Using Tersoff in LAMMPS, I looked for the biaxial strain in the (001) plane at which the density of C (diamond) equals 3.46 g/cm³ to within 0.01 g/cm³. Only the following settings could be computed: -0.5, 0, +0.5 and +1 %.

I began with 0 %, which gives 3.52 g/cm³. So far the value was too high. It is well established that stretching a crystal usually lowers its density, so the next setting to try was +0.5 %, and it gave 3.49 g/cm³. Drawing a straight line through the last two results, I expect the target near +1.00 %. I ran the closest available setting, +1 %, and got 3.46 g/cm³. Since this is within the tolerance, there was no need for another run.